# Finding a target effective electron mass among crystals that contain zirconium

We search 10 crystals that contain zirconium for one whose effective electron mass equals 0.94 mₑ within 0.02 mₑ. Each candidate in turn gets a calculation with SCAN in VASP 6.6.1. A relaxation with r2SCAN precedes these calculations and supplies the structures.

For each candidate, the band gap is already known from earlier calculations:

| candidate | band gap (eV) |
|---|---|
| Sr3ZrHf2O9 (P4/mmm) | 4.033 |
| SrCaZr2O6 (P4/mmm) | 3.880 |
| ZrHf2TiO8 (P2) | 3.389 |
| ZrSi3Ge2N8 (Pm) | 2.845 |
| ZrHfSi2O8 (Amm2) | 3.498 |
| ZrHf3O8 (Amm2) | 4.944 |
| Mg2ZrHfO6 (Fm-3m) | 1.371 |
| Zr3GeO8 (Amm2) | 3.248 |
| ZrHfSnPb3O9 (Pm) | 3.102 |
| ZrHf2SiO8 (P2) | 4.177 |

Earlier results for crystals that contain zirconium guide the search. In these crystals, the effective electron mass is mostly larger when the band gap is larger.

A first calculation for Sr3ZrHf2O9 yields 0.53 mₑ.

Since the value is too low, we choose ZrHf3O8, with a larger band gap of 4.944 eV. The calculation gives 0.93 mₑ.

With this result, the search has found the crystal it needs.